## How biaxial strain in the (001) plane controls the effective hole mass of GeS2 (Ibam)

Goal of this search: an effective hole mass of 2.11 mₑ for GeS2 (Ibam), with a tolerance of 0.02 mₑ. The setting varied is biaxial strain in the (001) plane. Calculations use SCAN in VASP. The geometry was not relaxed here. That step used r2SCAN+D3(BJ) beforehand. Each run must use one of the listed settings. These are -2.4, -1.2, 0, +1.2 and +2.4 %.

The first run, at 0 %, gives 1.85 mₑ.

The result is too low. One run says nothing about direction. So -2.4 % is tried. The result is 1.61 mₑ.

A straight line through the last two runs reaches the target near +2.6 %. The closest available setting is +2.4 %. It gives 2.10 mₑ.

That is close enough to 2.11 mₑ. The search stops after three runs.